We searched for the pressure at which Ba2ZnMoO6 (Fm-3m) had a mean nearest-neighbour distance of 2.078 Å, allowing a deviation of 0.002 Å. All runs used PBEsol in the unnamed code. We could only run calculations at 0, 4, 8, 12 and 16 GPa, so we limited the search to these settings.

We started at 0 GPa and got 2.125 Å. At this point the value was too high. We knew that pressure usually brings the atoms closer together, so we chose 4 GPa as the next setting, on the side that this pointed to. It gave 2.112 Å. Using a linear estimate from the last two runs, we expected the target at about 14.5 GPa. The run at 16 GPa, the nearest available setting, gave 2.078 Å. Since this was close enough to the target of 2.078 Å, no further runs were needed.